Search over shear strain between [110] and [001] for a chosen mean nearest-neighbour distance of Si9Pb (I-4)

The question is which shear strain between [110] and [001] brings the mean nearest-neighbour distance of Si9Pb (I-4) to 2.387 Å, within 0.001 Å. Each run uses PBE in Quantum ESPRESSO. The search is limited to runs at 0, +1.8, +3.6 and +5.4 %.

Run one: +1.8 %, with 2.393 Å. One run cannot tell which way lowers the value. A run at +5.4 % gives 2.381 Å.

A straight line through the last two runs reaches the target at about +3.6 %. The nearest available setting, +3.6 %, gives 2.387 Å. That is close enough to 2.387 Å, within tolerance, so no further run is made.